Which of 12 chlorine-doped crystals has a change in volume per atom of 1.9 %, within 0.2 %? We calculate the change in volume per atom with r2SCAN in the unnamed code, one candidate at a time. Earlier calculations give the distance to the site's neighbours for every candidate, as shown in the following table.

| candidate | crystal structure | defect | mean distance to neighbours (Å) |
|---|---|---|---|
| Hf2TiNbC4 | C2/m | Cl-doped, cell of 32 atoms | 2.508 |
| Cd3Se2S | Cm | Cl-doped, cell of 36 atoms | 2.815 |
| Zr2CN | R-3m | Cl-doped, cell of 28 atoms | 2.550 |
| Mg2ZnO3 | P-3m1 | Cl-doped, cell of 24 atoms | 2.388 |
| Zn2GaAgSe4 | I-42m | Cl-doped, cell of 32 atoms | 2.659 |
| RuO3 | P6_322 | Cl-doped, cell of 24 atoms | 2.313 |
| Mg2ZnCdO4 | P4/mmm | Cl-doped, cell of 32 atoms | 2.445 |
| Cu2SiS3 | Cmc2_1 | Cl-doped, cell of 36 atoms | 2.625 |
| SiN2 | Pa-3 | Cl-doped, cell of 48 atoms | 2.096 |
| MnCdSe2 | Cm | Cl-doped, cell of 32 atoms | 2.726 |
| HfCu2Se3 | C2/m | Cl-doped, cell of 24 atoms | 2.885 |
| ZrHf3O8 | P2/m | Cl-doped, cell of 24 atoms | 2.514 |

A useful pattern from earlier results: among chlorine-doped crystals, a larger distance to the site's neighbours mostly comes with a smaller change in volume per atom. We will use this as a guide. The first candidate is Cl-doped Mg2ZnO3, and its change in volume per atom comes out as 8.3 %. Too high. The next candidate should have a larger distance to the site's neighbours, so we take Cl-doped HfCu2Se3, at 2.885 Å, and get 0.3 %. From a linear estimate through the last two points, the target lay near a distance to the site's neighbours of 2.786 Å. The nearest candidate left was Cl-doped Cd3Se2S, with 2.815 Å. Its result was 1.9 %. This lies within the tolerance, so the search ends with this crystal.